Crystals that contain cadmium: screening by Young's modulus

The aim is a Young's modulus of 69.3 GPa, within 2.0 GPa, among 15 crystals that contain cadmium. Each candidate gets its own PET-MAD-S 1.6+D3(BJ) calculation in UPET. The table below collects the mean nearest-neighbour distance of each candidate, known from previous calculations.

| candidate | structure | mean nearest-neighbour distance (Å) |
|---|---|---|
| Be2Cd2SeS3 | Pmm2 | 2.295 |
| Cd3HgSe2S2 | Pm | 2.566 |
| Cd10TeSe8S | C222 | 2.623 |
| CdCu4HgSn2Te8 | Amm2 | 2.629 |
| Zn3CdBr2Cl6 | P3m1 | 2.534 |
| ZnCd4Te3Se2 | R3m | 2.654 |
| Mg3CdSe2S2 | Pm | 2.490 |
| CdHgCl4 | C2/m | 2.651 |
| Cd3Hg2Te5 | R3m | 2.821 |
| Cs3Cd2PbF9 | P-3m1 | 2.430 |
| CdHgPCl | R3m | 2.532 |
| BeCdSeS | R3m | 2.229 |
| MgCd7Te2Se2S4 | Pm | 2.572 |
| CdCu2SiSe4 | I-42m | 2.365 |
| Zn3CdS4 | P3m1 | 2.344 |

Among crystals that contain cadmium, a larger mean nearest-neighbour distance has mostly gone with a lower Young's modulus in earlier results, so the choice is made with that in mind. The search starts with Zn3CdBr2Cl6, whose Young's modulus comes out at 32.2 GPa. Too low. Next is BeCdSeS, which has a smaller mean nearest-neighbour distance (2.229 Å), giving 76.2 GPa. The linear estimate from the last two results is a mean nearest-neighbour distance of about 2.277 Å. Of the crystals left, Be2Cd2SeS3, at 2.295 Å, is nearest, and it gives 75.6 GPa. Above target, so the next pick is CdCu2SiSe4, whose mean nearest-neighbour distance, 2.365 Å, is larger. Result: 63.2 GPa. A linear estimate from the last two results places the target near a mean nearest-neighbour distance of 2.331 Å. The closest remaining candidate is Zn3CdS4 (2.344 Å), which gives 69.5 GPa. That matches the target within tolerance, and the search ends with this crystal.